## Matching a required surface energy within films that contain potassium

I ask which of 10 films that contain potassium has a surface energy of 0.77 J/m², within 0.01 J/m², and calculate the surface energy for one candidate at a time with SevenNet-l3i5 in SevenNet 0.13.0.

From earlier calculations, the candidates have the mean nearest-neighbour distances shown here.

| candidate | crystal structure | film | mean nearest-neighbour distance (Å) |
|---|---|---|---|
| Cs3K2AgSb2(11-20) | R-3m | 9.3 Å | 3.33 |
| KZn2Ga2(100) | P4/nmm | 4.4 Å | 2.74 |
| KScO2(11-20) | R-3m | 6.4 Å | 2.19 |
| KGdSeO(11-20) | R3m | 3.8 Å | 2.48 |
| K3BrCl2(001) | Immm | 20.7 Å | 3.18 |
| KAgBr2(10-10) | P-3m1 | 7.3 Å | 2.97 |
| KAg2SbTe4(100) | I-42m | 11.0 Å | 2.85 |
| K2BiSbTe4(010) | C2/m | 4.5 Å | 3.02 |
| K2Ba3Sr3(11-20) | R3m | 10.6 Å | 4.07 |
| KAg3Se2(110) | C2/m | 8.5 Å | 2.64 |

Earlier results for films that contain potassium show that those with a larger mean nearest-neighbour distance mostly have a lower surface energy, and I use this to guide the choice.

The first candidate is Cs3K2AgSb2(11-20), and its surface energy comes out as 0.12 J/m².

Since the result lies below the target, I choose a candidate with a smaller mean nearest-neighbour distance. It is KScO2(11-20) (2.19 Å), and the result is 0.77 J/m².

The search is complete after two runs, since this is the crystal sought.